To determine at which pressure the mean nearest-neighbour distance of LaAu (Cmcm) comes to 3.0813 Å (within 0.0010 Å), we performed a series of PBEsol calculations with VASP 6.6.1. Runs can be carried out only at 0, 0.5, 1 and 2 GPa, with no intermediate settings.

At 0 GPa, the initial run returns 3.1041 Å. It is known that pressure usually brings the atoms closer together. As the value reached so far is too high, the search moves to the side this points to, where 0.5 GPa gives 3.0982 Å. The linear estimate based on the last two runs is about 1.93 GPa, and the closest setting that can be used, 2 GPa, gives 3.0817 Å. This value is within the tolerance, so the search ends after three runs.